Which of 13 crystals that contain tantalum has a density of states near the Fermi level of 0.537 states/eV per atom, within 0.030 states/eV per atom? The density of states near the Fermi level is calculated with HSE06 in the unnamed plane-wave code for one candidate at a time. The mean atomic mass of each candidate is already known:

\begin{tabular}{lrr}
\hline
candidate & structure & mean atomic mass (u) \\
\hline
TiTaCN & R3m & 63.7 \\
TiTaW2 & Heusler & 149.1 \\
Ta8Cr & I4/mmm & 166.6 \\
Ta2V2CN & P3m1 & 81.6 \\
ZrHfTa2Si2 & Fmm2 & 114.6 \\
Ta2AlRu3 & P4/mmm & 115.3 \\
ZrTaN2 & Pmma & 75.0 \\
Ta3C2 & P-3m1 & 113.4 \\
HfTa2SiC4 & P3m1 & 77.1 \\
Ta2Nb2CN & P3m1 & 95.6 \\
TaNiGe & P6\_3mc & 104.1 \\
YTaN2 & P6\_3/mmc & 74.5 \\
TaNbC2 & R-3m & 74.5 \\
\hline
\end{tabular}

Guide for the choice: in earlier results on crystals that contain tantalum, those with a higher mean atomic mass mostly had a higher density of states near the Fermi level.

The search begins with Ta8Cr, which gives 0.993 states/eV per atom.

Too high. Next is ZrHfTa2Si2, with the lower mean atomic mass of 114.6 u, giving 0.442 states/eV per atom.

By a linear estimate from the last two results, the target lies at about 123.6 u in mean atomic mass. Next is Ta2AlRu3 (115.3 u): 0.516 states/eV per atom.

This crystal satisfies the search for 0.537 states/eV per atom. Total: three runs.